Using rigid-ion Morse in LAMMPS, we look for the pressure at which MgGeO3 (I4/mcm) reaches a density of 4.98 g/cm³, allowing 0.01 g/cm³ either way. Runs can only be done at the following settings: 0, 2.5, 5, 7.5 and 10 GPa.

At 0 GPa, the first calculation gives 4.93 g/cm³.

Running 5 GPa next gives 5.04 g/cm³. The choice of side comes from the fact that pressure raises the density, and the value before it was too low.

Drawing a straight line through the last two results puts the target near 2.3 GPa. We run the closest setting, 2.5 GPa, and get 4.99 g/cm³.

This is close enough to the target of 4.98 g/cm³, which ends the search after three runs.